For TiSi2O6 (C222), we searched for the pressure at which the mean nearest-neighbour distance equals 1.6413 Å to within 0.0009 Å, using MACE-MPA-0 as implemented in MACE 0.3.16. The setting can take only the values 0, 2, 4 and 6 GPa, and no other values were available for the calculations.

At 0 GPa, the first calculation yields 1.6474 Å. Our value is too high. We know that pressure usually brings the atoms closer together, so the next setting to try is 2 GPa, and it yields 1.6409 Å. That result lies within the tolerance, so the search stops after two runs. Between the runs, an interpolated estimate for exactly 1.6413 Å is about 1.88 GPa.